The task is to find the strain along [0001] under uniaxial stress that gives Si3Ge (P3m1) a maximum zone-centre phonon frequency without LO shift of 513.26 cm⁻¹. The result may differ from the target by 0.50 cm⁻¹. Each run uses Tersoff in LAMMPS. We can run calculations at the following settings only: -1.6, -0.8, 0, +0.8 and +1.6 %.

The first run is at 0 %. It gives 517.72 cm⁻¹. This is too high. With one run, the right direction is unknown. The second run uses −0.8 %. Its result is 520.05 cm⁻¹. A straight line through the two latest runs suggests about +1.53 %. The run is made at +1.6 %, the closest available setting. It gives 513.03 cm⁻¹. This is within the tolerance of the target. The search stops here.

Here is the complete list of runs described above. They appear in the order in which they were carried out.

| strain (%) | max. phonon at Γ, no LO shift (cm⁻¹) |
|---|---|
| 0 | 517.72 |
| −0.8 | 520.05 |
| 1.6 | 513.03 |